The thickness of a hydrogen-capped film with (10-10) faces at which Ge (P6_3/mmc) reaches a target electron affinity

This section looks at the electron affinity of Ge (P6_3/mmc). We look for the thickness of a hydrogen-capped film with (10-10) faces where it equals 3.1 eV, within 0.1 eV. All runs use r2SCAN+D3(BJ) in the unnamed code. The relaxation of the structures was done beforehand, with r2SCAN. Only the following settings are possible for the runs: 3.5, 6.9, 10.4 and 13.9 Å.

At 10.4 Å, the first run gives 3.5 eV. This is above the target. We cannot yet tell which way to move. A second run at 3.5 Å gives 3.1 eV. This result is within the tolerance. The search took two runs in total.